Finding the biaxial strain in the (001) plane at which Ga2SbAs (P-4m2) reaches a target density

The question here is at which biaxial strain in the (001) plane the density of Ga2SbAs (P-4m2) reaches 5.300 g/cm³, within 0.008 g/cm³, and we answer it with PBE+D3(BJ) calculations in CP2K. What we have to work with is a fixed set of settings, namely 0, +1, +2 and +3 %.

First we try 0 %. That gives 5.352 g/cm³. What we have so far is too high. Physics helps here: stretching a crystal usually lowers its density. Following that, the next setting is +2 %, and it gives 5.249 g/cm³.

Drawing a straight line through the last two points puts the target near +1.0 %, so we go to +1 %, the closest available setting, and get 5.296 g/cm³. That is close enough, and with three runs made the search is finished.

Putting it all in one place, the table shows the runs from above in the same order as they were carried out.

```
strain (%)  density (g/cm³)
0                     5.352
2                     5.249
1                     5.296
```